Task: find the biaxial strain in the (001) plane that gives Ti2ZnPd (P4/mmm) a mean nearest-neighbour distance of 2.6900 Å, within 0.0006 Å. The answer comes from PBEsol calculations done in VASP 6.6.1. A run can be set up at -3, -2, -1 and 0 %, but not at any other setting.

At 0 %, the first value is 2.6955 Å. The current result is too high, and stretching a crystal usually moves its atoms apart. The search therefore continues with -1 %, which gives 2.6903 Å. This is within the tolerance. The search is complete.